## Finding the strain along [0001] under uniaxial stress that gives HfSe2 (CdI2 type) a wanted density

The aim is to find the strain along [0001] under uniaxial stress at which HfSe2 (CdI2 type) has a density of 7.714 g/cm³, to within 0.010 g/cm³. Runs are made with PET-OMat-S+D3(BJ) in UPET. Possible runs are restricted to the settings -2, -1, 0, +1 and +2 %.

The first run, at -2 %, gives 7.800 g/cm³. So far the result is too high. From physics we know that stretching a crystal usually lowers its density. Following that, the next run is at -1 %, which gives 7.738 g/cm³.

That moved toward the target without reaching it. Going further, to 0 %, gives 7.672 g/cm³. Settings -1 % and 0 % are neighbours, and their results bracket 7.714 g/cm³. Neither is close enough. The nearest result comes from -1 % (7.738 g/cm³). Linear interpolation puts the target near -0.6 %.